The question considered here is at which number of layers the ionisation energy of SnO (P4/nmm) reaches 4.31 eV, to within 0.05 eV. It is answered by calculations with PBE+D3(BJ) in GPAW 26.7.0. Only the settings 1, 2, 3 and 5 layers are accessible to calculation.

The first run, at 5 layers, gives 4.17 eV.
The first run used a setting at one end of the available range, and its result was too low. Only settings on one side therefore remain, and the next run uses 3 layers, which gives 4.29 eV.
The result is thus close enough to the target, and the search is complete after two runs.